Which of 9 crystals of space group R3m that contain sulfur has a mean nearest-neighbour distance of 2.528 Å, within 0.010 Å? To answer this, we calculate the mean nearest-neighbour distance of one candidate after another with PET-OMAD-S+D3(BJ) in UPET 0.3.1.

Each candidate's mean atomic mass is known already, and the table below lists it.

```
candidate  mean atomic mass (u)
InSb3S6                      67
Zn3CdSe3S                    72
WS2                          83
Zn5TeS4                      58
Cd5SeS4                      77
BiSb3S6                      77
Cd5TeS4                      82
ZnCdSeS                      72
Zn4CdS5                      53
```

For crystals of space group R3m that contain sulfur, earlier results indicate that the mean nearest-neighbour distance is mostly larger where the mean atomic mass is higher. The choice of candidate is guided accordingly.

Starting with Cd5SeS4, we obtain 2.508 Å. Since the value is too low, the next candidate should have a higher mean atomic mass. We choose Cd5TeS4 (82 u), which gives 2.522 Å. The value is within the tolerance of the target, and this crystal is the one sought.